### Setting the volume per atom of CaS (rock salt) by biaxial strain in the (001) plane

At which biaxial strain in the (001) plane does the volume per atom of CaS (rock salt) reach 21.88 Å³, within 0.06 Å³? PBEsol calculations in Quantum ESPRESSO 7.5 are used to find out. Runs are available only at -1.5, -0.75, 0, +0.75 and +1.5 %.

A first calculation at 0 % yields 22.33 Å³. Because stretching a crystal usually gives it more volume, a value that is too high calls for a move toward -0.75 %. That run gives 22.05 Å³. The last two results, joined by a straight line, point to about -1.21 %. We run the nearest available setting, -1.5 %, and obtain 21.77 Å³. No setting meets the target. The neighbours -1.5 % and -0.75 % bracket 21.88 Å³ without either falling within the tolerance. -1.5 % comes closest, at 21.77 Å³, and linear interpolation places the target near -1.21 %.

For reference, the runs are listed below in the order performed.

\begin{tabular}{lr}
\hline
strain (\%) & volume per atom (Å³) \\
\hline
0 & 22.33 \\
-0.75 & 22.05 \\
-1.5 & 21.77 \\
\hline
\end{tabular}